# Looking among crystals that contain scandium for one with the wanted effective hole mass

The question here is which of 11 crystals that contain scandium has an effective hole mass of 0.39 mₑ, within 0.07 mₑ. The effective hole mass is calculated with PBE in VASP, one candidate at a time. I should mention that the geometries were relaxed with PBEsol before these calculations were done. For reference, these are the band gaps of the candidates, known from earlier calculations:

```
candidate   structure  band gap (eV)
Y2ScGaN4         C2/m           0.62
Sc3AlBN5           Cm           0.76
ScGa2InO6          R3           2.93
YSc2In2N5        C2/m           1.42
LaSc2S4Br      P4/mmm           0.76
Sc2Cd3O6          R3m           1.03
Sc2AlInN4        Pmmm           0.86
ScInSiGeO7         P1           3.43
Li2ScInO4       I-4m2           3.06
Sc5InN6          C2/m           0.63
YSc3Al2N6        C2/m           0.47
```

Earlier results for crystals that contain scandium show that those with a larger band gap mostly have a larger effective hole mass, so I used that to guide the choice.

Starting with Li2ScInO4, the result was 0.87 mₑ.

The result lies above the target. The next candidate was ScGa2InO6, with a smaller band gap of 2.93 eV, and it gave 2.11 mₑ.

The result for ScGa2InO6 did not follow the rule of thumb and moved away from the target. The band gap is clearly not the only thing that matters, so I kept going. Since the result is above the target, I moved to a smaller band gap and took YSc3Al2N6 (0.47 eV), which gave 0.36 mₑ.

That matches the target of 0.39 mₑ within the tolerance, so this is the crystal I was looking for. It took three runs to find it.